Of 11 crystals of space group P-6m2, which reaches a maximum zone-centre phonon frequency without LO shift of 624.9 cm⁻¹ (tolerance 20.0 cm⁻¹)? Each candidate is calculated in turn with PET-OMAD-S in UPET 0.3.1. Volume per atom of each candidate, from earlier calculations:

| candidate | volume per atom (Å³) |
|---|---|
| HfTiN2 | 10.3 |
| La2ZnPtGe2 | 22.5 |
| InCuSn2 | 22.6 |
| MgCdAsCl | 25.0 |
| TiTaAg2 | 16.7 |
| TaMoN2 | 10.3 |
| Zn3TlAs2P | 21.1 |
| CaLiY6 | 30.6 |
| TaNb5C6 | 11.3 |
| BaTaSe2 | 26.2 |
| TiNbC2 | 12.5 |

For crystals of space group P-6m2, volume per atom and maximum zone-centre phonon frequency without LO shift have mostly moved in opposite directions in earlier results: a larger volume per atom, a lower maximum zone-centre phonon frequency without LO shift. Candidates are picked accordingly. For CaLiY6, calculated first, the result is 263.6 cm⁻¹. Being below the target, this result points to a crystal with a smaller volume per atom. Zn3TlAs2P, whose volume per atom is 21.1 Å³, gives 358.3 cm⁻¹. A smaller volume per atom should raise the result. Candidate TaNb5C6 (11.3 Å³) gives 661.5 cm⁻¹. Straight-line estimate: volume per atom 12.5 Å³. Next: TiNbC2, at 12.5 Å³. Result 618.1 cm⁻¹. That matches the target within tolerance. The search ends with this crystal.